Calculations with GFN1-xTB, run in tblite, can tell us at which biaxial strain in the (001) plane the density of BeSe (zinc blende) comes to 4.419 g/cm³, within a tolerance of 0.006 g/cm³. It helps to keep in mind that the calculations cover just -2.25, -1.5, -0.75 and 0 %, and nothing beyond these settings.

The first run, at -0.75 %, gives 4.336 g/cm³. With the current result too low, physics offers a clear hint: stretching a crystal usually lowers its density. Following that hint, the search moves to -2.25 %, which gives 4.421 g/cm³. With this, the target of 4.419 g/cm³ is met within the tolerance, and no further runs are needed. An interpolation between the runs suggests that the value would be exactly 4.419 g/cm³ at about -2.215 %.